**Searching among crystals that contain strontium for a given elastic constant C11**

One at a time, candidates from 10 crystals that contain strontium are calculated with AM05 in SIESTA, until one shows an elastic constant C11 of 154.83 GPa within 10.00 GPa.

Earlier calculations provide the mean nearest-neighbour distance for all candidates, shown in the table.

| candidate | structure | mean nearest-neighbour distance (Å) |
|---|---|---|
| SrGeN2 | P4/nmm | 2.05 |
| SrCu2S2 | I4/mmm | 2.53 |
| SrMg2N2 | P4mm | 2.17 |
| SrPd2 | cubic Laves | 2.90 |
| SrTiO3 | cubic perovskite | 2.11 |
| SrMg | CsCl type | 3.58 |
| SrSnO3 | cubic perovskite | 2.22 |
| SrO | rock salt | 2.57 |
| SrCd | CsCl type | 3.45 |
| SrTl | CsCl type | 3.51 |

Among crystals that contain strontium, a larger mean nearest-neighbour distance has mostly gone with a lower elastic constant C11 in earlier results, and the search uses this as a guide. The first candidate is SrMg, with an elastic constant C11 of 30.26 GPa. That is too low, so a crystal with a smaller mean nearest-neighbour distance comes next: SrPd2, whose mean nearest-neighbour distance is 2.90 Å. It gives 134.55 GPa. Too low, so SrCu2S2 is tried next, with a smaller mean nearest-neighbour distance of 2.53 Å. Its result is 149.72 GPa. Since the value is within the tolerance, this crystal is the answer, and no further crystals need to be checked.